## Finding the biaxial strain in the (001) plane that gives TiSnPb2O6 (Fm-3m) the wanted minimum direct gap

At which biaxial strain in the (001) plane does the minimum direct gap of TiSnPb2O6 (Fm-3m) reach 2.53 eV, within 0.01 eV? We answer this with PBE calculations in CP2K. The crystal structures had been relaxed beforehand with PBEsol. We can run calculations at -2.25, -1.5, -0.75 and 0 %, and at no other settings.

We start at -2.25 %, which gives 2.39 eV.

Next came -0.75 %, which gave 2.49 eV. It was chosen because the first run, made at the outermost setting, had produced a value that was too low, leaving only the settings on one side.

A straight line through the last two runs reaches the target at about -0.15 %. The nearest available setting is 0 %, which gives 2.53 eV.

With the result inside the tolerance around the target of 2.53 eV, the search is complete.